## Determination of the strain along [010] under uniaxial stress that yields a prescribed band gap in ZnSnO3 (C2/m)

The strain along [010] under uniaxial stress at which the band gap of ZnSnO3 (C2/m) reaches 0.73 eV, within 0.01 eV, is sought here by calculations with PBE in GPAW 26.7.0. The geometries used here had been obtained beforehand by relaxation with PBEsol. The settings considered here are restricted to -2, -1, 0, +1 and +2 %.

Starting at 0 %, the calculation gives 0.71 eV. This value is too low, and a single run does not show in which direction to proceed, so a second run is made at +2 %. It gives 0.66 eV. From a straight line through the two most recent results, the target is expected at about -0.8 %. The run is made at -1 %, the nearest available setting, and gives 0.73 eV. The target is thus reached within the tolerance, and the search was completed after three runs.